The task is to find the biaxial strain in the (001) plane at which the volume per atom of NiPtGe2 (P2_1/m) reaches 15.42 Å³, within 0.01 Å³. Calculations with PBE in VASP answer this. Calculations are available only at -1, -0.5, 0, +0.5 and +1 %.

The first run is at 0 %. It gives 15.35 Å³. A result that is too low calls for a change of setting. The change is chosen because stretching a crystal usually gives it more volume. +1 % is taken next. It yields 15.49 Å³. A straight line through the last two runs reaches the target at about +0.50 %. The nearest available setting is +0.5 %. It gives 15.42 Å³. The result at +0.5 %, 15.42 Å³, meets the target. No further run is needed.